Matching the density of TaNbC2 (P-6m2) to a goal through the pressure

At what pressure does the density of TaNbC2 (P-6m2) come to 11.68 g/cm³, within 0.03 g/cm³? Calculations with PET-OMAD-S in UPET answer this. The available settings are limited to 0, 5, 10 and 20 GPa.

We start at 0 GPa and get 11.33 g/cm³. Our current value is too low, and pressure raises the density. The search therefore moves to 5 GPa, which gives 11.51 g/cm³. A linear estimate from the last two runs points to about 9.7 GPa. The nearest setting we can use is 10 GPa, and it gives 11.69 g/cm³. The result is close enough to the target, so we are done after three runs.